## AlAgS2 (P3m1): solving for the share of S replaced by Te at a given gap between filled and empty levels

Find the share of S replaced by Te for which the gap between filled and empty levels of AlAgS2 (P3m1) is 1.47 eV, to within 0.04 eV. The gap between filled and empty levels comes from rSCAN calculations in VASP. Before these calculations, the structures had been relaxed with HSE06. The available settings are 0, 2.78, 5.56 and 12.5 %. There are no runs at any other setting.

Starting point: 5.56 %, which gives 1.85 eV. Too high, and one run alone gives no direction. At 2.78 % the result is 1.91 eV. That took us further off. On the other side, at 12.5 %, the result is 1.49 eV. Inside the tolerance. The search finishes after three runs.